## Required biaxial strain in the (0001) plane for a given band gap of ScGe2BiTe5 (P3m1)

I want to know at what biaxial strain in the (0001) plane the band gap of ScGe2BiTe5 (P3m1) comes to 1.155 eV, within 0.020 eV, and I determine this from B1WC calculations run in VASP. Structural relaxation was done separately, with r2SCAN+rVV10, before the calculations reported here. Runs are available only at -3, -2, -1 and 0 %.

Starting point: -3 %, with a result of 0.922 eV. I began at one end of the available settings. The value was too low, so the only settings left to try were on one side, and I continued with -1 %. It gave 1.156 eV. That meets the target within tolerance. I ended the search after two runs. Exactly 1.155 eV would need about -1.01 %, interpolated between the runs.